Biaxial strain in its plane needed for a given mean nearest-neighbour distance in PtTe2 (single layer)

For PtTe2 (single layer), the biaxial strain in its plane is sought at which the mean nearest-neighbour distance comes to 2.735 Å (within 0.002 Å). The runs use revPBE in GPAW. Runs are possible only at the following settings: 0, +1, +2 and +4 %.

At +4 % the first run gives 2.756 Å.

+2 % is chosen next, because the value is too high and stretching a crystal usually moves its atoms apart. It gives 2.734 Å.

That is within the tolerance. The search stops here, after two runs.